## Identification of a crystal with a target effective hole mass among crystals that contain magnesium

The question to be answered is which of 12 crystals that contain magnesium has an effective hole mass of 0.403 mₑ, within 0.050 mₑ. The effective hole mass is calculated for one candidate at a time with GLLB-SC in GPAW 26.7.0. The crystal structures had been relaxed with PBE before these calculations were made.

Earlier calculations provide the band gap for every candidate, as given in the following table.

| candidate | structure | band gap (eV) |
|---|---|---|
| MgHfAs2 | I-42d | 2.3 |
| MgHg2SeS2 | P3m1 | 0.8 |
| MgZnCd2Se4 | I-4 | 2.3 |
| Mg2SiSnP4 | I-4 | 2.8 |
| Mg6ZnSnSe8 | C2/m | 0.8 |
| MgSnPb4Se2S4 | Pm | 0.6 |
| MgZnCd2Te4 | I-4 | 2.0 |
| MgGeP2 | I-42d | 2.5 |
| BaSrMg4Bi4 | P-3m1 | 1.3 |
| MgV2O6 | C2/m | 4.0 |
| MgZnCd2S4 | I-4 | 3.3 |
| MgGeN2 | R-3m | 4.1 |

Earlier results for crystals that contain magnesium show a tendency for a larger band gap to go with a larger effective hole mass, and this tendency guides the search.

The search is begun with MgHg2SeS2, for which 0.206 mₑ is obtained. This is too low, so a crystal with a larger band gap is taken next: BaSrMg4Bi4, whose band gap is 1.3 eV. It gives 0.160 mₑ. For BaSrMg4Bi4, the value departs from the target instead of approaching it, which shows that the band gap is not the only factor. The search goes on. Since the result falls short of the target, the next candidate should have a larger band gap. MgZnCd2Te4 is chosen (2.0 eV), and 0.278 mₑ is obtained. Drawing a straight line through the two most recent results places the target near a band gap of 2.7 eV. The candidate closest to this is Mg2SiSnP4 (2.8 eV), which yields 0.413 mₑ. This crystal meets the target within the tolerance, and no further candidates are examined after four runs.